Searching crystals that contain scandium for a target band gap

We search 14 crystals that contain scandium for one with a band gap of 4.05 eV, within 0.20 eV, computing candidates one by one with optB88-vdW in VASP. Prior to these calculations, each structure was relaxed using PBEsol. The table below lists the mean atomic mass of each candidate, which is already known.

| candidate | structure | mean atomic mass (u) |
|---|---|---|
| ScInTe2H2 | Pmm2 | 69 |
| YScAl2In2N6 | Pm | 42 |
| ScInN2 | P3m1 | 47 |
| ScMnCo | Imma | 53 |
| BaScIO2 | Cmcm | 68 |
| ScAuO2 | P6_3/mmc | 68 |
| LaScO3 | Pnma | 46 |
| ScAlO3 | R3c | 24 |
| ScInN2 | I4_1/amd | 47 |
| Sc2InC | P6_3/mmc | 54 |
| ScCuSO | R3m | 39 |
| ScFeBi2O6 | R3 | 61 |
| ScAlO3 | Pnma | 24 |
| ScGaO3 | C2/m | 33 |

Earlier results for crystals that contain scandium show that those with a higher mean atomic mass mostly have a smaller band gap. This guides the choice of candidates.

1. A first run on YScAl2In2N6 yields 1.67 eV.
2. With the result too low, we turn to ScAlO3 (R3c), which has a lower mean atomic mass (24 u). Result: 4.76 eV.
3. With the result too high, we turn to ScGaO3, which has a higher mean atomic mass (33 u). Result: 4.08 eV.

That matches the target of 4.05 eV, and the search among crystals stops here.